# Adjusting the biaxial strain in the (0001) plane to set the mean nearest-neighbour distance of Zn2HgO3 (R3)

In this section, the biaxial strain in the (0001) plane was sought at which the mean nearest-neighbour distance of Zn2HgO3 (R3) reached 2.021 Å to within 0.001 Å. The runs were made with PBEsol in VASP. Only the settings 0, +1.2, +2.4 and +3.6 % were open to calculation.

Starting at 0 %, the calculation gave 2.008 Å. The current result was too low. As stretching a crystal usually moves its atoms apart, the setting was moved to +1.2 %, where the value came out at 2.015 Å. By a linear estimate through the last two points, the target lay at about +2.2 %. At +2.4 %, the nearest setting that could be used, the result was 2.021 Å. With this value inside the tolerance, the search was complete after three runs.

All calculations mentioned in this section appear below, listed in the sequence in which they were run.

<table>
<tr><th>strain (%)</th><th>mean nearest-neighbour distance (Å)</th></tr>
<tr><td>0</td><td>2.008</td></tr>
<tr><td>1.2</td><td>2.015</td></tr>
<tr><td>2.4</td><td>2.021</td></tr>
</table>